# A crystal with the wanted refractive index, picked from crystals of three elements

Looking for a refractive index of 2.1 within 0.1 among 13 crystals of three elements, calculating one candidate at a time with PBEsol in VASP 6.6.1. From earlier calculations we already know the band gap for every candidate. Here they are:

```
candidate         structure  band gap (eV)
CsLiCl2              P4/nmm            5.2
Zn2SiO4                Pbam            2.3
LiTaSe2            P6_3/mmc            0.6
AlInO3                 R-3c            2.1
KSbO3                   R-3            2.8
Li3GaN2            I4_1/amd            1.7
KClO3                  Pnma            5.5
CsKCl2                 Cmcm            4.6
YGaN2                   R3m            1.1
HfSnO4                 Pmma            2.9
CsSrF3                 R-3c            6.4
KNbO3      cubic perovskite            1.5
NaHS                 Pmc2_1            3.0
```

For crystals of three elements, past results show band gap and refractive index mostly moving in opposite directions: a larger band gap, a lower refractive index. That steers the search.

First candidate: KNbO3, with a refractive index of 2.6. Since the value exceeds the target, the next candidate is NaHS, whose band gap is larger at 3.0 eV. Its result is 1.6. Linear estimate: a band gap of about 2.2 eV. The nearest remaining candidate is Zn2SiO4 at 2.3 eV, which gives 2.1. So this crystal is the one the search was after. Done after three runs.